To settle which biaxial strain in the (0001) plane yields a volume per atom of 16.14 Å³ for SrCu5 (P6/mmm), within 0.04 Å³, a series of r2SCAN calculations was run in GPAW. Because runs can only be performed at 0, +1.5, +3 and +4.5 %, the question comes down to choosing among these settings.

The first run, at 0 %, gives 15.85 Å³. It is known that stretching a crystal usually gives it more volume. Since the value found so far is too low, the search shifts accordingly to +3 %, where the result is 16.38 Å³. A linear estimate from the last two runs points to roughly +1.6 %, so the next run uses the nearest available setting, +1.5 %, and yields 16.13 Å³. That falls inside the tolerance, which brings the search to a close.

The table below lists every run described above, in the order in which it was carried out.

```
strain (%),volume per atom (Å³)
0,15.85
3,16.38
1.5,16.13
```